Calculations with PET-OMat-S in UPET 0.3.1 are used to identify the biaxial strain in the (0001) plane that brings the strain normal to the plane of Na2TaNbO6 (R3) to -0.4 %, within 0.1 %. Results can be obtained at -1.5, -0.75, +0.75 and +1.5 %, and at no other settings.

A first calculation is carried out at +1.5 % and returns -0.8 %. It is known that a crystal that is stretched in a plane usually gets thinner across it. As the value at this stage is too low, the search proceeds to -0.75 %, which gives 0.4 %. The last two runs, joined by a straight line, indicate the target at roughly +0.75 %. The closest setting that can be used is +0.75 %, where the result is -0.4 %. The result is therefore close enough to the target of -0.4 %, and the search ends after three runs.